This memo reports a search for the strain along [11-20] under uniaxial stress at which AlN (NiAs type) has a volume per atom of 9.021 Å³, to within 0.009 Å³. All runs use MEAM in LAMMPS 22 Jul 2025. Only the following settings can be checked: -0.75, 0, +0.75 and +1.5 %.

Starting at +1.5 % yields 9.048 Å³. Current result: too high. It is known that stretching a crystal usually gives it more volume. That points to 0 %, which gives 8.958 Å³. Drawing a straight line through the last two results puts the target near +1.05 %. At +0.75 %, the nearest setting available, the result is 9.002 Å³. Result of the search: no setting found. The target, 9.021 Å³, falls between the values for the neighbouring settings +0.75 % and +1.5 %, and neither is close enough. +0.75 % is nearer, at 9.002 Å³. Interpolating linearly, the target would be reached at about +1.06 %.